Question: at which biaxial strain in the (0001) plane does the mean nearest-neighbour distance of MgSiO3 (R-3) reach 1.85 Å, within 0.01 Å? Calculations with PBEsol in the unnamed code are used to find out. Calculations are limited to -1.5, 0, +1.5 and +3 %.

Beginning with -1.5 %, the value comes out at 1.80 Å. Stretching a crystal usually moves its atoms apart. With the value too low, that points to 0 % as the next setting. Result: 1.82 Å. The step helped but fell short. Next is +1.5 %, with 1.83 Å. Right direction, too short a step. The next run at +3 % gives 1.85 Å. Target reached, and the search ends after four runs.